This section searches 13 crystals of four elements for an effective hole mass of 2.168 mₑ within 0.080 mₑ, calculating one candidate after another with PBE in VASP 6.6.1.

Known minimum direct gap of the candidates (earlier calculations):

| candidate | structure | minimum direct gap (eV) |
|---|---|---|
| Zr2GeSnO8 | I-42m | 2.4 |
| ZnPb3Se3S | R3m | 1.5 |
| Ba2Ti2SO5 | Pmm2 | 1.8 |
| Cs3SbAsBr9 | P3m1 | 2.0 |
| AlGaInP3 | Imm2 | 1.4 |
| GaInBi2O6 | P-6m2 | 1.9 |
| Tl12Br8NF | P4/m | 1.0 |
| V4Co4Si3Sn | P-43m | 0.8 |
| HfCd2SnO6 | R3 | 1.8 |
| Al3Ga3WO12 | R3 | 3.1 |
| PbSbAsO6 | P312 | 2.4 |
| Cd6Te4SeS | C222 | 0.5 |
| YTaSi2O8 | I-4 | 3.4 |

Among crystals of four elements, a larger minimum direct gap has in earlier results mostly gone with a larger effective hole mass. The choice of candidates follows this rule.

Calculation begins with GaInBi2O6, which gives 1.384 mₑ. The value is below the target, which calls for a larger minimum direct gap. Al3Ga3WO12, at 3.1 eV, gives 2.233 mₑ. This is the crystal sought. The search is complete after two runs.